# Controlling the volume per atom of KSn2Cl5 (I4/mcm) with the pressure: a worked exercise

The task is to find the pressure that brings the volume per atom of KSn2Cl5 (I4/mcm) to 29.730 Å³, within 0.300 Å³. Each run is a calculation with PBE in the unnamed code. The calculations are limited to the settings 0, 1, 2 and 4 GPa.

The first run is at 1 GPa. It gives 27.574 Å³. We have a value that is too low. It is known that pressure lowers the volume per atom. That points the search toward 0 GPa. With 0 GPa we obtain 29.657 Å³. The tolerance is met. The search took two runs.